**Locating a target shear modulus within crystals of space group R3m**

From a set of 16 crystals of space group R3m, a crystal with a shear modulus of 55.15 GPa, within 2.00 GPa, is to be found by successive SevenNet-l3i5 calculations with SevenNet.

Earlier calculations provide the volume per atom of every candidate, and these values are collected below.

| candidate | volume per atom (Å³) |
|---|---|
| Ti2NbCr2N5 | 9.543 |
| TiCrCoNiSb2 | 17.164 |
| Ti3Co8W | 12.177 |
| Hf7NbC4 | 16.482 |
| CoPtSeO | 14.226 |
| HfNbSiC | 14.874 |
| AlNiCuIr | 12.614 |
| In2Pd3PCl | 19.355 |
| Ga5As2P3 | 21.868 |
| Li4CuAgSb2 | 17.205 |
| ZrTiSn2O6 | 14.151 |
| TiSi4C5 | 11.013 |
| HfPbO2F2 | 14.229 |
| Ga7Sb2As5 | 25.340 |
| FeNiRu2Si8 | 13.907 |
| Zn3Cd2Te2S3 | 26.265 |

Candidates are selected on the basis that, for crystals of space group R3m, earlier results mostly link a larger volume per atom with a lower shear modulus.

The search begins with Ga5As2P3, for which a shear modulus of 35.24 GPa is calculated. The result lies below the target, and the next candidate is therefore Li4CuAgSb2, whose volume per atom is smaller at 17.205 Å³. A value of 12.62 GPa is obtained. The value obtained for Li4CuAgSb2 does not follow the expected trend, suggesting that factors other than volume per atom play a role. Further candidates are calculated. A smaller volume per atom is sought next because the value is too low, and Ti2NbCr2N5, with a volume per atom of 9.543 Å³, gives 72.99 GPa. A straight line through the last two results places the target at a volume per atom of about 11.807 Å³. Of the remaining candidates, Ti3Co8W (12.177 Å³) lies closest and gives 75.21 GPa. The result for Ti3Co8W moves away from the target, contrary to the rule of thumb, indicating that volume per atom alone does not determine the outcome. The search is continued. As the result is too high, Hf7NbC4 is calculated next, its volume per atom of 16.482 Å³ being larger. It yields 53.75 GPa. With this value, the target of 55.15 GPa is reached, and this crystal was taken as the answer after five runs.